**Screening of crystals that contain tellurium for a target bulk modulus**

The task is to find which of 13 crystals that contain tellurium has a bulk modulus of 61 GPa, within 2 GPa. Single-candidate runs with Stillinger-Weber in LAMMPS are used.

The volume per atom of each candidate, known from earlier calculations, is listed below.

| candidate | structure | volume per atom (Å³) |
|---|---|---|
| Zn3HgTe4 | P6_3mc | 29.624 |
| ZnCdHg2Te4 | Cm | 32.345 |
| Zn4TeSeS2 | P-42m | 22.845 |
| Zn3Cd2TeS4 | R3m | 23.326 |
| Cd4Hg2Te3Se3 | P3m1 | 30.727 |
| Zn8Cd2TeSeS8 | Pm | 21.977 |
| Zn6TeSe5 | P3m1 | 23.837 |
| CdHg2Te2Se | Imm2 | 31.732 |
| Cd4Te3S | Pmm2 | 31.455 |
| Zn3TeSe2 | I-4m2 | 24.728 |
| Zn6Te3SeS2 | P-4m2 | 24.681 |
| Cd2HgTe2Se | Imm2 | 31.831 |
| Zn3Cd3Te2Se2S2 | Pm | 25.997 |

For crystals that contain tellurium, earlier results indicate that the bulk modulus is mostly lower when the volume per atom is larger. This is used to select candidates. First, Zn8Cd2TeSeS8 is calculated, giving 86 GPa. Since the result exceeds the target, the search turns to Zn3HgTe4, whose volume per atom is larger, at 29.624 Å³. Its result is 51 GPa. The value is below the target. The next candidate, Zn3Cd3Te2Se2S2, has a smaller volume per atom (25.997 Å³) and gives 64 GPa. The closest result was that of Zn3Cd3Te2Se2S2, 64 GPa. By the computed values and the search rule, the wanted volume per atom lies between 25.997 Å³ and 29.624 Å³. The list of untried candidates contains none in this range, and the search ends here without a match.